Value of the biaxial strain in the (001) plane for a chosen volume per atom in RbNbO3 (Amm2)

The task is to find the biaxial strain in the (001) plane at which RbNbO3 (Amm2) has a volume per atom of 14.3 Å³, within 0.1 Å³, using PET-MAD-S 1.6 in UPET 0.3.1. Calculations are available only at the following settings: -1, 0, +1 and +2 %.

Starting at 0 %, the value comes out as 13.9 Å³.
It is known that stretching a crystal usually gives it more volume. As the value is too low, the search moves to +2 % and obtains 14.3 Å³.
The target of 14.3 Å³ is thus met within the tolerance, and the search stops here.